The search seeks, among 15 crystals of space group P6/mmm, one with a volume per atom of 15.73 Å³ to within 1.00 Å³, calculating each candidate in turn with PBE in the unnamed code.

Known values of mean atomic mass for the candidates are as follows.

```
candidate  mean atomic mass (u)
SiC2                      17.37
Sr4O3                     56.93
CdS                       72.23
NbB2                      38.18
BaCd3Se4                  98.81
Ga2GeO2                   48.81
BiS                      120.52
Al3Ru                     45.50
Na3N2                     19.40
Ca3B5                     21.79
Sr2AlO                    54.56
OsSe4                    101.22
ZrBr2Cl                   71.62
Mg2H3                     10.33
InH3                      29.46
```

In earlier results for crystals of space group P6/mmm, those with a higher mean atomic mass mostly showed a larger volume per atom. Candidates are chosen with this in mind. The first calculation, of ZrBr2Cl, yields 35.71 Å³. The value is too high. Mg2H3 is calculated next, because its mean atomic mass of 10.33 u is lower. The result is 11.30 Å³. From the last two results, a linear estimate gives a mean atomic mass of about 21.45 u. The closest candidate left is Ca3B5 (21.79 u), which gives 16.30 Å³. This crystal is therefore the one sought, and the search ends.